The aim is to find, among 14 crystals of space group C2/m that contain nitrogen, one with a density of 8.3 g/cm³ (tolerance 0.1 g/cm³). Candidates are calculated one by one using GFN1-xTB in tblite 0.8.0.

The candidates and their previously known mean atomic mass are listed here.

| candidate | mean atomic mass (u) |
|---|---|
| Ti2V2CN | 37 |
| Ti5MoN6 | 35 |
| Ti2CN | 30 |
| Ti7C2N5 | 31 |
| ZrTi6N7 | 34 |
| V3CN2 | 32 |
| B3AsN2 | 23 |
| Ti5CN4 | 31 |
| HfTi3N4 | 47 |
| ZrTi5N6 | 35 |
| ZrTi7N8 | 34 |
| Ti3CN2 | 31 |
| ZrTi4N5 | 35 |
| ZrSi4GeN8 | 28 |

Earlier work on crystals of space group C2/m that contain nitrogen suggests that their mean atomic masses and densities mostly rise together, a higher mean atomic mass going with a higher density. That guided the selection here.

Starting with ZrTi4N5, the calculated density is 6.3 g/cm³. To bring the value up, a candidate with a higher mean atomic mass is needed. HfTi3N4, whose mean atomic mass is 47 u, gives 8.3 g/cm³. This crystal meets the target within the tolerance, and the search finished after two runs.